## Solving for biaxial strain in the (001) plane: the density of KLaSn2O6 (P4/mmm)

We look for the biaxial strain in the (001) plane that brings the density of KLaSn2O6 (P4/mmm) to 5.98 g/cm³ within 0.01 g/cm³, using PET-OMat-S in UPET. Only 0, +0.8, +1.6 and +2.4 % are available as settings for the runs.

A first run at 0 % returns 6.11 g/cm³. We know that stretching a crystal usually lowers its density. With the current value too high, this points to +0.8 %, which yields 6.05 g/cm³. A linear estimate puts the target at about +1.73 %. The closest available setting is +1.6 %, which yields 5.98 g/cm³. With this run the target 5.98 g/cm³ is met within the tolerance. The search is complete after three runs.

All runs from the steps above appear below, in the order of calculation.

\begin{tabular}{lr}
\hline
strain (\%) & density (g/cm³) \\
\hline
0 & 6.11 \\
0.8 & 6.05 \\
1.6 & 5.98 \\
\hline
\end{tabular}